The search is for a crystal among 12 crystals of two elements whose volume per atom is 6.19 Å³ within 0.90 Å³. Calculations with PBE in VASP 6.6.1 are done for one candidate at a time.

The known values of mean atomic mass for all candidates are given in the following table.

```
candidate   structure  mean atomic mass (u)
Ga3As           P-6m2                  71.0
Mo2Si5           R-3m                  47.5
La6N               P1                 121.1
GaTl2        P4_2/nmc                 159.5
TlBr3           Pm-3n                 111.0
Be4S               Cm                  13.6
Fe4Si          P6/mmm                  50.3
Si3O       Cu3Au type                  25.1
Zr2Cl          P4/nmm                  72.6
CuI3            Pm-3n                 111.1
BC               Pmmm                  11.4
MnB5            P-6m2                  18.2
```

Since earlier results for crystals of two elements show that a larger volume per atom is mostly found together with a higher mean atomic mass, the candidates were chosen accordingly. The first candidate is Si3O, for which a volume per atom of 13.08 Å³ is obtained. Too high a value is obtained, so the search moves to a lower mean atomic mass. BC, at 11.4 u, gives 6.27 Å³. This crystal meets the tolerance and is the one that was looked for.